Among 11 crystals that contain cadmium, one with a longitudinal speed of sound of 5.898 km/s, within 0.090 km/s, is sought. Calculations use MACE-MPA-0 in MACE, one candidate per run. The candidates and their volumes per atom, from earlier calculations:

```
candidate       structure  volume per atom (Å³)
Sr3Cd2O5             Immm                16.655
Zn2CdSnO4              Pm                14.674
ZnCdO2               Cmmm                15.327
CdSnAs2             P-4m2                29.587
CdPb3Te2Se2            Cm                31.086
MgCdSeS              Pmm2                26.664
Be2CdHgS4            P3m1                20.096
MgCdSi4Sn2O12          C2                12.716
Mg2Zn5CdO8             P1                12.839
Zn3CdHg2Se6            Cm                27.057
CdPt3          Cu3Au type                16.473
```

For crystals that contain cadmium, earlier results link a larger volume per atom to a lower longitudinal speed of sound in most cases. This trend guides which candidate comes next.

First run: MgCdSeS, giving 4.206 km/s. Zn2CdSnO4 follows, chosen for its smaller volume per atom of 14.674 Å³. Result: 3.751 km/s. For Zn2CdSnO4, the result departs from the target despite its volume per atom. The search goes on. To raise the value, MgCdSi4Sn2O12 (volume per atom 12.716 Å³, so smaller) is tried: 5.856 km/s. With this result inside the tolerance, this crystal is the answer. The search ends.